One at a time, 8 crystals that contain nickel are calculated with PBE in GPAW until one has a maximum atomic spin moment of 1.6 μB, within 0.1 μB. The structures were relaxed beforehand with PBEsol. Known values of density of states near the Fermi level from earlier calculations:

```
candidate,DOS within 0.2 eV of the Fermi level (states/eV per atom)
Co3NiSn2 (Amm2),1.19
Ni2AgAu (Pmm2),1.15
CeNiAs (P6_3/mmc),1.88
FeCoNi2 (F-43m),1.05
Ni6PdPt (P4/mmm),1.54
MnNiAs (Pmm2),0.52
Ni2Au (Immm),1.57
FeNi6Pt (P4/mmm),1.19
```

The choice is guided by earlier results for crystals that contain nickel: where the density of states near the Fermi level is higher, values of maximum atomic spin moment are mostly lower.

For Ni2AgAu, the first candidate, the maximum atomic spin moment is 0.4 μB. That is too low, so a crystal with a lower density of states near the Fermi level comes next: MnNiAs, with 0.52 states/eV per atom. It gives 2.9 μB. The value is too high, so FeCoNi2 is tried next for its higher density of states near the Fermi level of 1.05 states/eV per atom. It gives 2.6 μB. After three runs, the search ends without a match. The density of states near the Fermi level sought lies between 1.05 states/eV per atom and 1.15 states/eV per atom, and none of the remaining candidates has a value there. The nearest was FeCoNi2's, at 2.6 μB.